The search covers 8 crystals that contain oxygen, with the aim of finding a band gap of 3.0 eV (tolerance 0.1 eV). Candidates were calculated one after another with PBE in ABINIT 10.8.3.

Earlier calculations give the following values of the mean nearest-neighbour distance for the candidates.

```
candidate	structure	mean nearest-neighbour distance (Å)
CaTi2PbO6	Amm2	1.97
HfTiPb2O6	Fm-3m	2.16
ZrTiO4	I4_1/amd	1.86
TlClO4	F-43m	1.77
KAlGeO4	P6_3	1.93
CdMoSiO6	P312	1.88
HfSnO4	P-4m2	2.05
ZrTiPb2O6	Pmm2	2.04
```

Among crystals that contain oxygen, a larger mean nearest-neighbour distance has mostly gone with a smaller band gap in earlier results, and the selection was made accordingly.

The first candidate is CdMoSiO6, with a band gap of 1.9 eV.

To raise the result, a candidate with a smaller mean nearest-neighbour distance was selected: TlClO4, with 1.77 Å. It gives 4.5 eV.

The linear estimate from the last two results is a mean nearest-neighbour distance of about 1.83 Å. The closest remaining candidate is ZrTiO4, with 1.86 Å, and it yields 3.4 eV.

The search was stopped after three runs. According to the results so far and the rule used to select candidates, the sought crystal should have a mean nearest-neighbour distance in the range 1.86 Å to 1.88 Å. No untried candidate lies in this range, and the closest value obtained was 3.4 eV, for ZrTiO4.